Among 12 crystals of four elements, the search is for a crystal with an effective electron mass of 0.60 mₑ, allowing 0.04 mₑ. Each candidate's effective electron mass is computed in turn with PBEsol in SIESTA. All structures entered the calculations already relaxed, the relaxation having been done with r2SCAN.

Each candidate's minimum direct gap is known from earlier work of this kind and is shown in the following table.

<table>
<tr><th>candidate</th><th>structure</th><th>minimum direct gap (eV)</th></tr>
<tr><td>ZrSiGeO6</td><td>P2</td><td>4.72</td></tr>
<tr><td>BaZrGa2O6</td><td>P4/mmm</td><td>2.17</td></tr>
<tr><td>Hf2SiSnO8</td><td>Cmm2</td><td>2.78</td></tr>
<tr><td>Ca2HgB2O6</td><td>R-3m</td><td>1.35</td></tr>
<tr><td>Ba3ZrTi2O9</td><td>Cmm2</td><td>2.34</td></tr>
<tr><td>NbIn2SbO8</td><td>Cm</td><td>1.86</td></tr>
<tr><td>KLaHf2O6</td><td>P4/mmm</td><td>3.57</td></tr>
<tr><td>Ca2TaBiO6</td><td>Amm2</td><td>3.44</td></tr>
<tr><td>BaMg2AsP</td><td>P4mm</td><td>1.28</td></tr>
<tr><td>ZrAl2PbO6</td><td>R32</td><td>2.75</td></tr>
<tr><td>ScNbSi2O8</td><td>I-4m2</td><td>2.98</td></tr>
<tr><td>Hf2SiSnO8</td><td>Pmmm</td><td>1.81</td></tr>
</table>

Previous results for crystals of four elements reveal that the minimum direct gap and the effective electron mass tend to rise together, those with a larger minimum direct gap mostly having a larger effective electron mass. This helps to narrow the search.

For NbIn2SbO8, the first crystal examined, the result is 0.36 mₑ.

Since the value is too low, the next candidate should have a larger minimum direct gap. Ba3ZrTi2O9, with 2.34 eV, gives 0.60 mₑ.

This crystal fulfils the requirement, and no further candidates need to be examined.